The question here is which biaxial strain in the (0001) plane sets the mean nearest-neighbour distance of Si3Ge3N8 (R3) to 1.731 Å, within 0.002 Å, and we answer it with PBEsol calculations in Quantum ESPRESSO. Calculations are possible at -4.5, -3, -1.5 and 0 % and at no intermediate or further settings.

The first run, at 0 %, gives 1.766 Å. The current result is too high. It is known that stretching a crystal usually moves its atoms apart. The search accordingly steps to -1.5 %, where the value becomes 1.753 Å. A straight line through the two latest results crosses the target near -4.0 %. We therefore calculate at -4.5 %, the nearest setting, and get 1.731 Å. This lies within the tolerance of the target, so the search ends.